Which of 17 crystals of space group Imm2 has a volume per atom of 16.389 Å³, within 0.800 Å³? To find out, the volume per atom is calculated with PBE in GPAW 26.7.0 for one candidate at a time. Already available for all candidates is the mean atomic mass, listed in the following table.

| candidate | mean atomic mass (u) |
|---|---|
| ScPb2SbO6 | 67.7 |
| MnFePt | 102.0 |
| Zn4CdTe4S | 91.6 |
| In5SbAs2P2 | 90.8 |
| Al2Ga2InAs5 | 68.3 |
| NaLiC2 | 13.5 |
| MgZr3Si4 | 51.3 |
| ZrTiPb2O6 | 64.9 |
| Si4Ge2SnC3 | 41.2 |
| Al3B2P5 | 25.7 |
| Si4SnC5 | 29.1 |
| AlGaInAs3 | 72.7 |
| GeBi2Te2Se2 | 129.1 |
| Ge2C | 52.4 |
| AlIn2SbAs2 | 88.0 |
| WSi2C3 | 46.0 |
| Ga2InSb3 | 103.3 |

For crystals of space group Imm2, earlier results link a higher mean atomic mass to a larger volume per atom in most cases. The choice of the next candidate follows this rule.

Calculated first, NaLiC2 has a volume per atom of 15.382 Å³.

Since the value falls short of the target, the search moves to Al3B2P5, whose mean atomic mass of 25.7 u is higher. Its result is 16.882 Å³.

That matches the target of 16.389 Å³ within the tolerance, so this is the crystal that was looked for.